Setting strain along [010] under uniaxial stress to reach a given band gap in Si (Cmcm)

Target: band gap of Si (Cmcm) at 1.72 eV ± 0.02 eV. Variable: strain along [010] under uniaxial stress. Method SCC-DFTB, program DFTB+ 25.1. Runs are available only at -3.6, -2.4, -1.2 and 0 %.

Run 1, at -1.2 %: 1.66 eV.

Too low. One run does not show the direction, so a second run at -2.4 %: 1.77 eV. Result: no setting qualifies. Closest is -2.4 % with 1.77 eV. The target of 1.72 eV lies between the values for -2.4 % and -1.2 %, two neighbouring settings, and interpolating linearly between them places it at about -1.9 %.